**Which pressure gives SrTi2SnO6 (P4/mmm) the wanted lattice parameter c**

The goal is the pressure at which SrTi2SnO6 (P4/mmm) has a lattice parameter c of 7.828 Å, to within 0.003 Å. Runs use PET-OMat-S in UPET. Runs are only possible at the settings 0, 1.5, 3 and 4.5 GPa.

The search begins at 0 GPa, with a result of 7.893 Å. The value so far is too high. Since pressure usually shortens the lattice parameters, the next setting is 3 GPa, which gives 7.848 Å. The last two runs, joined by a straight line, point to about 4.3 GPa. The closest setting we can use is 4.5 GPa, giving 7.827 Å. With this result inside the tolerance, the search is complete.